This exercise finds the biaxial strain in the (0001) plane giving AlGaSbAs (R3m) a density of 4.489 g/cm³, within 0.010 g/cm³. All runs are PBE calculations in CP2K. The choice of settings is limited to -2, -1, 0, +1 and +2 %.

The first run, at +2 %, gives 4.388 g/cm³. So far the result is too low. We know that stretching a crystal usually lowers its density. This points to +1 % as the next setting, which gives 4.456 g/cm³.

The direction was right, the step too short. Going further to −1 % gives 4.598 g/cm³. The target is bracketed by −1 % and +1 %. A run at 0 % gives 4.527 g/cm³. No available setting meets the target of 4.489 g/cm³. It lies between the results for the neighbouring settings 0 % and +1 %, but both miss the tolerance. The best of the two is +1 %, which gives 4.456 g/cm³. Linear interpolation places the target near +0.5 %.